Using PET-MAD-S 1.6 in UPET, we look for a crystal with a density of 5.545 g/cm³, within 0.100 g/cm³, among 15 crystals that contain antimony. The candidates are calculated one by one. We already know the mean atomic mass of all candidates. They are listed below.

| candidate | structure | mean atomic mass (u) |
|---|---|---|
| Mg14AlSb | P-6m2 | 30.6 |
| AlGa4Sb5 | I-4 | 91.5 |
| Al3SbAsP | Imm2 | 51.4 |
| Al3GaSb4 | P-4m2 | 79.7 |
| GaIn4Sb3P2 | Cm | 95.6 |
| Ag4PbSb2 | R-3m | 126.0 |
| ZnGeSbP | Pmm2 | 72.7 |
| Ga3InSb2P2 | R3m | 78.7 |
| AlGa3Sb4 | Amm2 | 90.4 |
| Al3GaInSb5 | Imm2 | 87.4 |
| CsKCa2Sb2 | Pmmm | 82.6 |
| SnSb2P2I2 | R3m | 96.9 |
| GeSb2Te4 | I-4m2 | 118.1 |
| GaIn3Sb3P | Pmm2 | 101.3 |
| GaInTlSb3 | Imm2 | 125.7 |

To choose the next candidate, we use a trend seen in earlier results for crystals that contain antimony: those with a higher mean atomic mass mostly have a higher density.

First we calculate Mg14AlSb and obtain 2.281 g/cm³. Since we are below the target, we move to a higher mean atomic mass and try CsKCa2Sb2, with a mean atomic mass of 82.6 u. This gives 3.003 g/cm³. That is too low, so the next candidate should have a higher mean atomic mass: GaInTlSb3, with 125.7 u. It gives 6.193 g/cm³. A linear estimate gives a mean atomic mass of about 116.9 u for the target. The nearest remaining candidate is GeSb2Te4 (118.1 u), which gives 6.165 g/cm³. Too high. Next is SnSb2P2I2, whose mean atomic mass is lower, at 96.9 u. Its result is 5.538 g/cm³. The result is within the tolerance, and this crystal is the one the search was after.